Search for the biaxial strain in the (001) plane that brings the volume per atom of TaNbN2 (C2/m) to 10.71 Å³, within 0.04 Å³, using PBE calculations in CP2K. Calculations are limited to the settings -3, -1.5, 0, +1.5 and +3 %.

Run 1, at +1.5 %, gives 10.95 Å³. As the value is too high and stretching a crystal usually gives it more volume, the search moves to -1.5 %. This gives 10.51 Å³. The last two runs, joined by a straight line, meet the target at roughly -0.1 %. Using 0 %, the nearest available, gives 10.73 Å³. Inside the tolerance, so search finished. Total: three runs.